The aim is to find the biaxial strain in the (001) plane that brings the density of NbO (Pm-3m) to 7.61 g/cm³, to within 0.02 g/cm³. Each run is a calculation with PBEsol in the unnamed code. Calculations are available only at -2, -1, 0, +1 and +2 %.

Starting at 0 %, the result is 7.37 g/cm³. The value found up to this point is too low. Stretching a crystal usually lowers its density, so the search moves to −1 %, where the result is 7.49 g/cm³. The last two runs, joined by a straight line, point to about −2.0 %. The nearest setting on offer is −2 %. It gives 7.62 g/cm³. This meets the target of 7.61 g/cm³ within the tolerance, which ends the search.